This search runs through 8 crystals with the zinc-blende structure, one revPBE+D3(BJ) calculation in SIESTA at a time, until a band gap of 1.405 eV, within 0.060 eV, turns up. From earlier calculations, the mean nearest-neighbour distance of each candidate is known. The values are as follows.

| candidate | mean nearest-neighbour distance (Å) |
|---|---|
| CdTe | 2.8231 |
| CdSe | 2.6564 |
| AlAs | 2.4529 |
| InP | 2.5525 |
| CdS | 2.5379 |
| AlP | 2.3496 |
| InAs | 2.6493 |
| InSb | 2.8323 |

In earlier results for crystals with the zinc-blende structure, candidates whose mean nearest-neighbour distance is larger mostly have a band gap that is smaller. This guides which one the search tries.

First up is InP, yielding 0.874 eV.

The result falls short. The next candidate, AlAs, has a smaller mean nearest-neighbour distance of 2.4529 Å and yields 1.550 eV.

That is too high, so we pick a crystal with a larger mean nearest-neighbour distance: CdS, with 2.5379 Å. It gives 1.427 eV.

This crystal fits the target, and the search finishes after three runs.